At which pressure does the mean nearest-neighbour distance of GaAl3N4 (P-43m) come to 1.860 Å, within 0.003 Å? Calculations with PET-OMat-S in UPET answer this. Results are available for 0, 5, 10 and 20 GPa, and nowhere in between.

The search opens with a run at 5 GPa, which gives 1.898 Å. The value so far is too high. Since pressure usually brings the atoms closer together, the next run uses 20 GPa, which gives 1.858 Å. With the target of 1.860 Å met within the tolerance, the search ends.